Finding the strain along [001] under uniaxial stress that gives Na2Se (antifluorite) a desired uniaxial stress

The question addressed here is at which strain along [001] under uniaxial stress the uniaxial stress of Na2Se (antifluorite) reaches 0.8 GPa, within 0.1 GPa, and it is answered by MS2 calculations in GPAW. Calculations are available only at -2, -1, +1 and +2 %, so the answer can be given only in terms of these settings.

The first setting tried is -2 %, which gives -0.8 GPa. The value obtained so far is too low, and since more stretching needs more tensile stress, the next run was placed at +1 %, which gave 0.4 GPa.

A straight line through the last two runs reaches the target at about +2.0 %. The nearest available setting is +2 %, which gives 0.8 GPa. The result is thus within the tolerance, which concludes the search after three runs.